The question here is which of 8 crystals that contain zinc has a band gap of 0.98 eV, to within 0.08 eV. We calculate the band gap for one candidate at a time with AM05 in Quantum ESPRESSO. The geometries used here come from an earlier relaxation with LDA.

We already have the mean atomic mass for all the candidates. It is given in the table below.

<table>
<tr><th>candidate</th><th>structure</th><th>mean atomic mass (u)</th></tr>
<tr><td>ScZnInO4</td><td>R3m</td><td>41</td></tr>
<tr><td>TiZnWO6</td><td>Cm</td><td>44</td></tr>
<tr><td>Zn5HgSe6</td><td>P3m1</td><td>83</td></tr>
<tr><td>MgZn4SeS4</td><td>R3m</td><td>49</td></tr>
<tr><td>Zn5HgTe6</td><td>P3m1</td><td>108</td></tr>
<tr><td>MgZnO2</td><td>R-3m</td><td>30</td></tr>
<tr><td>Zn5HgS6</td><td>P3m1</td><td>60</td></tr>
<tr><td>ScZnAlO4</td><td>R3m</td><td>29</td></tr>
</table>

Among crystals that contain zinc, a higher mean atomic mass has mostly gone with a smaller band gap in earlier results. We use this to choose the next candidate. The first candidate is MgZnO2, and its band gap comes out as 2.78 eV. The result is too high. Choosing a higher mean atomic mass, we take Zn5HgSe6, whose mean atomic mass is 83 u, and get 0.40 eV. Since the value is too low, a crystal with a lower mean atomic mass comes next. That is Zn5HgS6, at 60 u, and it yields 1.02 eV. This is the crystal we were looking for, so the search ends here.